### Candidates among crystals of 5 elements with a prescribed formation energy

Which of 15 crystals of 5 elements has a formation energy of -2.543 eV/atom, within 0.100 eV/atom? The formation energy is calculated for one candidate at a time, with vdW-DF-cx in SIESTA 5.4.2.

The following table gives the known mean atomic mass of each candidate.

| candidate | structure | mean atomic mass (u) |
|---|---|---|
| BaSrHfTiO6 | F-43m | 55 |
| RbK2Cr2AgO8 | P-3m1 | 36 |
| NaLaMgMoO6 | F-43m | 38 |
| BaSrHfTiO6 | Pmmm | 55 |
| LaYAg2W4O16 | C2 | 60 |
| LiScNbAlO6 | Pm | 27 |
| La4Al12CuAgAu2 | I4mm | 72 |
| KLaMgMoO6 | F-43m | 39 |
| RbLaMgMoO6 | F-43m | 44 |
| Zr2Hf2TiWN6 | C2 | 71 |
| Sr2ZnCu2S2O2 | I4/mmm | 52 |
| In4B2Sb2AsP3 | Cm | 74 |
| LaMgTlMoO6 | F-43m | 56 |
| ScAlGaInO6 | R3 | 35 |
| LiNbAlBiO6 | Pm | 43 |

A trend known from earlier results for crystals of 5 elements was used: a higher mean atomic mass mostly goes with a higher formation energy.

The search begins with Sr2ZnCu2S2O2, which gives -1.718 eV/atom. The last value lies above the target. Moving to a lower mean atomic mass, KLaMgMoO6 (39 u) is calculated, and -2.843 eV/atom is obtained. A straight line through the last two results puts the target at a mean atomic mass of about 42 u. Of the remaining candidates, LiNbAlBiO6 comes closest with 43 u, and it gives -2.533 eV/atom. The target -2.543 eV/atom is thereby met, so this crystal was taken as the one looked for.